Finding the biaxial strain in the (001) plane that gives LaGa2Ni (Cmmm) a chosen volume per atom

We want the volume per atom of LaGa2Ni (Cmmm) to come to 18.94 Å³, within 0.03 Å³, and ask which biaxial strain in the (001) plane achieves this. The answer comes from LDA calculations in VASP 6.6.1. We can carry out runs at 0, +0.75, +1.5 and +2.25 % and at no other settings.

We begin at 0 % and obtain 18.61 Å³.

So far the value is too low. Physics gives a clear hint here: stretching a crystal usually gives it more volume. Following that hint, we move to +1.5 % and obtain 18.94 Å³. That is close enough to the target of 18.94 Å³, so we stop.